Here is the search for a band gap of 1.26 eV, within 0.03 eV, among 11 crystals that contain selenium. The band gap was calculated for one candidate at a time, with HSE06@PBE in GPAW. Bear in mind that the structures were relaxed with a different method, r2SCAN+rVV10, before these runs. The mean atomic mass of every candidate is already known and is listed below.

```
candidate    structure  mean atomic mass (u)
ZnPbSe2             Cm                 107.6
GeSnSeS         P2_1/m                  75.6
Ge4Se3S            P-1                  69.9
GeSnSe2             Pm                  87.3
HfPt2SnSe8        P2/m                 109.9
Mo4Te5Se3           Cm                 104.9
Mo4Te4Se3S          Pm                  96.9
SnSe              Cmcm                  98.8
Mo2Te3Se          P3m1                 108.9
WMo3TeSe3S4         Pm                  80.4
Ge4Se3S             Pm                  69.9
```

Within crystals that contain selenium, earlier results point to a smaller band gap for those with a higher mean atomic mass in most cases, so I used that as a guide.

The search began with SnSe, giving 0.48 eV. Being below the target, this pointed towards a lower mean atomic mass, so I took Ge4Se3S (Pm) next, with a mean atomic mass of 69.9 u, and got 1.44 eV. A linear estimate from the last two points suggests a mean atomic mass of roughly 75.3 u. The closest remaining candidate is GeSnSeS at 75.6 u, which gave 1.26 eV. So this is the crystal in question, and the search ended after three runs.